This workflow searches for the biaxial strain in the (11-20) plane that brings the minimum direct gap of ZnS (P6_3mc) to 2.522 eV (tolerance 0.010 eV). Each run is an r2SCAN+D4 calculation in the unnamed plane-wave code. These calculations start from structures that had already been relaxed with r2SCAN. The permitted settings are fixed at -0.8, 0, +0.8 and +1.6 %, and no other values can be requested.

We start at -0.8 %, which gives 2.745 eV. The first run used a setting at the end of the available range, and its result was too high. Only settings on one side therefore remain, and the next to try is 0 %, which gives 2.721 eV.

The last step went the right way but not far enough, so the next run is at +1.6 %. It gives 2.525 eV. With this value inside the tolerance, the workflow finishes.